How the volume per atom of GeO2 (rutile) depends on strain along [110] under uniaxial stress

At what strain along [110] under uniaxial stress does the volume per atom of GeO2 (rutile) come to 9.09 Å³, to within 0.01 Å³? I looked for it with r2SCAN+D3(BJ), run in the unnamed plane-wave code. At the moment the only settings I can compute are -2, -1, 0, +1 and +2 %.

The first run, at 0 %, gives 9.24 Å³.

The current value is too high. The relevant fact here is that stretching a crystal usually gives it more volume. Following it, the next setting is -2 %. That run gives 9.10 Å³.

This one is within the tolerance. The search is finished.